**Finding the thickness of a film with (010) faces that gives HfTi3N2 (Amm2) a target density of states near the Fermi level**

Question: at which thickness of a film with (010) faces does the density of states near the Fermi level of HfTi3N2 (Amm2) reach 0.839 states/eV per atom, within 0.005 states/eV per atom? Calculations with rev-vdW-DF2 in CP2K answer it. Geometries were not relaxed here. They were taken from a relaxation with r2SCAN. Runs are available only at 3.5, 6.9, 10.4 and 13.9 Å.

The first run is at 13.9 Å. It gives 0.693 states/eV per atom.
Since the first value was too low and came from an end setting, the search can only move one way. It moves to 10.4 Å, which gives 0.761 states/eV per atom.
The value moved the right way, not far enough. Going on to 6.9 Å gives 0.826 states/eV per atom.
Still short of the target, in the right direction. The next run is at 3.5 Å, giving 0.839 states/eV per atom.
This is within the tolerance. The search ends.